Using optB88-vdW in SIESTA, we search for the biaxial strain in the (110) plane at which the Fermi velocity of Ir (fcc) equals 7.255 ×10⁵ m/s, give or take 0.040 ×10⁵ m/s. Calculations are available only at -3, -1.5, 0, +1.5 and +3 %, so the answer has to be one of these settings.

The search opens with a run at 0 %, which gives 7.517 ×10⁵ m/s. We are above the target, but one result is not enough to fix the direction. A run at +1.5 % gives 7.235 ×10⁵ m/s. We stop here, since 7.235 ×10⁵ m/s at +1.5 % lies within the tolerance. This took two runs.